**Finding the biaxial strain in the (10-10) plane that brings NiAs (NiAs type) to a chosen Fermi velocity**

This search asks which biaxial strain in the (10-10) plane gives NiAs (NiAs type) a Fermi velocity of 5.311 ×10⁵ m/s, to within 0.008 ×10⁵ m/s. Each step is an LDA calculation in CP2K. We can compute the crystal only at -1.5, 0, +1.5 and +3 %.

Starting at +3 %, we get 5.466 ×10⁵ m/s.

The search starts at an extreme setting, and the value there is too high. That leaves only one direction to go. Setting +1.5 % comes next and yields 5.447 ×10⁵ m/s.

The last step went the right way but not far enough, so we move on to -1.5 %. It gives 5.316 ×10⁵ m/s.

That is within the tolerance, so the search stops here.